## Searching films that contain iron for a target maximum atomic spin moment

Which of 11 films that contain iron has a maximum atomic spin moment of 1.237 μB, within 0.040 μB? To find out, I calculated the maximum atomic spin moment with r2SCAN+rVV10 in VASP 6.6.1 for one candidate after another. All structures come from an earlier relaxation with PBEsol, and I used them as they were. Here are the candidates with their density of states near the Fermi level, as found in earlier calculations:

| candidate | crystal structure | film | DOS within 0.2 eV of the Fermi level (states/eV per atom) |
|---|---|---|---|
| Fe3NiPt(001) | – | 13 Å, Pt at the surface | 0.60 |
| FeNi(11-20) | WC type | 4.9 Å | 0.63 |
| FeTe2(010) | – | 9 Å, Te at the surface | 0.35 |
| FeRu(001) | Fd-3m | 3.7 Å | 1.18 |
| Fe2B(101) | I4/mcm | 4.8 Å | 0.44 |
| FeB4(010) | Pnnm | 5.3 Å | 0.32 |
| Fe3Ni2(001) | – | 13 Å, Ni at the surface | 0.75 |
| Fe3Ge(111) | Cu3Au type | 8.3 Å | 0.69 |
| MnFeCoNi(110) | Pmm2 | 4.0 Å | 0.70 |
| AlFe3(111) | Cu3Au type | 6.2 Å | 0.65 |
| FeSb2(010) | Pnnm | 16.1 Å | 0.54 |

Among films that contain iron, the earlier calculations mostly pair a higher density of states near the Fermi level with a larger maximum atomic spin moment. I applied this rule only to films that contain iron when choosing the next candidate. I started with Fe3NiPt(001), whose maximum atomic spin moment came out as 3.044 μB. That is too high, so I moved to a crystal with a lower density of states near the Fermi level: FeB4(010), at 0.32 states/eV per atom. It gave 1.244 μB. This crystal is the one I was looking for, so the search ends here.